**Biaxial strain in the (110) plane as a control on the mean nearest-neighbour distance of SmSbTe (P4/nmm)**

The task is to find the biaxial strain in the (110) plane at which the mean nearest-neighbour distance of SmSbTe (P4/nmm) reaches 3.147 Å, within 0.001 Å, using MACE-MPA-0 calculations in MACE 0.3.16. Runs are possible at 0, +1, +2 and +3 % only, so the answer has to be one of these settings.

Starting at +2 %, the calculation gives 3.141 Å. The result lies below the target. To find out which way to move, the next run is made at 0 %, which gives 3.154 Å. According to a straight line through the two latest runs, the target should be met near +1.1 %. The nearest setting, +1 %, gives 3.147 Å. This is within the tolerance, and the search ends after three runs.